Using PBEsol in SIESTA 5.4.2, we will search for the biaxial strain in the (001) plane at which the density of CoNi3Si4 (Pmc2_1) comes to 6.08 g/cm³, allowing a deviation of 0.01 g/cm³. For this question, the allowed settings are 0, +0.8, +1.6 and +2.4 %. A run at any other setting is not possible.

At +2.4 %, the first run comes out at 5.98 g/cm³. So far the value is too low. Since stretching a crystal usually lowers its density, the next setting should lie on the side this points to, so we try +0.8 %. It gives 6.08 g/cm³. We are now within the tolerance, which ends the search after two runs.